The aim is to find, among 13 point defects in crystals that contain silicon, one with a defect formation energy of 2.321 eV, within 0.200 eV. Candidates are calculated one by one with PBE in CP2K.

Previously calculated maximum shift of a host atom for each candidate:

```
candidate    crystal structure                                                                               defect  max. shift of a host atom (Å)
Si3Pb2C5                    C2                                                    Pb interstitial, cell of 31 atoms                           2.24
Si2Ge3Sn                    Cm                    Sn-on-Si antisite (next to 2 Ge, 1 Si and 1 Sn), cell of 36 atoms                           0.17
Si5Ge4Sn                  Imm2                                 Ge vacancy (next to 2 Ge and 2 Si), cell of 49 atoms                           0.59
Ti3NbSi4                  Pmmm  Ti vacancy (site 3 of 3), −1.2% biaxial strain in the (001) plane, cell of 31 atoms                           0.17
Si7Ge                    P-43m                                 Si vacancy (next to 1 Ge and 3 Si), cell of 31 atoms                           0.30
SiGe5N8                     Pm                                            N vacancy (site 1 of 8), cell of 27 atoms                           0.27
TiTa2Si4Ge2                 C2                    Ti-on-Si antisite (next to 5 Si, 2 Ta and 3 Ti), cell of 27 atoms                           0.12
HfSiO4                   F-43m                                                          O vacancy, cell of 23 atoms                           0.31
SiSn3O8                   Cmmm                                           O vacancy (next to 1 Si), cell of 23 atoms                           0.65
Si5Ge2                    R-3m                                    Ge-on-Si antisite (site 2 of 5), cell of 42 atoms                           0.05
Si14GeSn                  Amm2                                           Si vacancy (site 1 of 7), cell of 31 atoms                           1.25
SiGeO4                      Pc                                                     H interstitial, cell of 25 atoms                           0.30
SrSiN2                  P2_1/c                                                         Sr vacancy, cell of 31 atoms                           0.36
```

The choice follows a trend seen in earlier results for point defects in crystals that contain silicon: where the maximum shift of a host atom is larger, the defect formation energy is mostly higher.

1. For the Sn-on-Si antisite in Si2Ge3Sn, the first candidate, the defect formation energy comes out as 0.245 eV.
2. Since the value is below the target, a candidate with a larger maximum shift of a host atom follows: the O vacancy in SiSn3O8, at 0.65 Å. Result: 3.182 eV.
3. From the last two points, a linear estimate points to a maximum shift of a host atom of roughly 0.51 Å. The Ge vacancy in Si5Ge4Sn, with 0.59 Å, is the nearest candidate left. Its result is 2.751 eV.
4. To bring the value down, the Sr vacancy in SrSiN2 is taken next, with a smaller maximum shift of a host atom of 0.36 Å. It gives 5.208 eV.
5. The result for the Sr vacancy in SrSiN2 moved away from the target, against the rule of thumb. Maximum shift of a host atom alone does not decide the outcome. The search continues. Since the value is above the target, a candidate with a smaller maximum shift of a host atom follows: the N vacancy in SiGe5N8, at 0.27 Å. Result: 2.269 eV.

The target value 2.321 eV is met by this crystal, and the search stops.